Exercise: screening crystals of space group R3 by formation energy

The task is to find, among 13 crystals of space group R3, one whose formation energy is -1.37 eV/atom to within 0.10 eV/atom. Each candidate is calculated in turn with PBE in GPAW 26.7.0.

We start from known values. The mean nearest-neighbour distance of each candidate has been calculated before, and the table shows the results.

| candidate | mean nearest-neighbour distance (Å) |
|---|---|
| La2LuAlO6 | 2.0867 |
| MnSnTe3 | 2.7713 |
| In3BiO6 | 2.1814 |
| FeCuSn2O6 | 2.0416 |
| Y3ScO6 | 2.1747 |
| ZnCdSi2O6 | 1.8590 |
| Cu3PO4F3 | 1.7377 |
| Fe4Te7S | 2.5226 |
| LaYScAlO6 | 2.0305 |
| Sc2AlInO6 | 2.0001 |
| ZnCuPb2O6 | 2.0825 |
| Si12Ge3C | 2.2474 |
| Si3Ge | 2.3797 |

Among crystals of space group R3, a larger mean nearest-neighbour distance mostly goes with a higher formation energy, according to earlier results. This helps us choose the next candidate.

For the first candidate, MnSnTe3, we obtain a formation energy of -0.14 eV/atom.

The result is above the target. The next candidate should have a smaller mean nearest-neighbour distance, so we take Fe4Te7S (2.5226 Å) and obtain -0.14 eV/atom.

Too high. We therefore choose Si12Ge3C, whose mean nearest-neighbour distance is smaller (2.2474 Å), and find 0.25 eV/atom.

For Si12Ge3C the result moved the wrong way. The mean nearest-neighbour distance is a useful guide but not a complete one, so we continue. We are above the target, so we move to Sc2AlInO6, with a smaller mean nearest-neighbour distance of 2.0001 Å. Its result is -2.83 eV/atom.

From a straight line through the last two results we estimate a mean nearest-neighbour distance of 2.1173 Å. The nearest candidate left is La2LuAlO6, with 2.0867 Å, giving -3.17 eV/atom.

The result for La2LuAlO6 moved away from the target, against the rule of thumb. So the mean nearest-neighbour distance is not all that counts, and we continue. Since the value is too low, we look for a larger mean nearest-neighbour distance. In3BiO6, at 2.1814 Å, gives -1.42 eV/atom.

This crystal meets the requirement, and we stop here after six runs.